**How the pressure was adjusted to set the band gap of HfTi2Pb3O9 (Cmmm)**

The task was to find the pressure that brought the band gap of HfTi2Pb3O9 (Cmmm) to 1.974 eV, within 0.004 eV. Each run was a PBEsol calculation done in the unnamed plane-wave code. We could only run calculations at 0, 3, 6 and 12 GPa, so we limited the search to these settings.

Our first run was at 3 GPa. It gave 2.042 eV.

The value was above the target, but a single run did not show the direction to move in. We tried 6 GPa next and got 2.019 eV.

The last two runs defined a straight line, which met the target at about 11.9 GPa. We chose 12 GPa as the nearest setting, and it gave 1.976 eV.

This was within the tolerance, so the search stopped here.